## Band gap of Bi4PIO4 (C2/m) as a function of biaxial strain in the (010) plane

Target: a band gap of 0.31 eV for Bi4PIO4 (C2/m), to within 0.01 eV. Variable: biaxial strain in the (010) plane. Calculations: PBEsol, GPAW 26.7.0. Calculations are available only at -1, 0, +1 and +2 %.

An initial calculation at 0 % gives 0.22 eV.

The result lies below the target. To find out which way the value moves, a run at +1 % is made, giving 0.29 eV.

The value moved toward the target without reaching it, so the setting is taken further, to +2 %. Result: 0.31 eV.

This satisfies the tolerance for the target value 0.31 eV, and the search ends after three runs.